Suppose we want the band gap of Cu2O (Pn-3m) to be 0.27 eV, within 0.01 eV. At which biaxial strain in the (001) plane does this happen? We find out through calculations with PBE, run in VASP. Only 0, +1.5, +3 and +4.5 % are available as settings for the runs, and any answer must be chosen from among them.

To get started, we calculate at 0 % and obtain 0.47 eV. Since the first run sat at the edge of the available settings and its value was too high, all remaining candidates lie on one side. Of these, +3 % comes next, and it gives 0.33 eV. From a linear estimate based on the latest two runs, the target should be reached at about +4.3 %. We choose +4.5 % as the nearest setting and obtain 0.27 eV. That result is close enough to the target, 0.27 eV, and the search ends after three runs.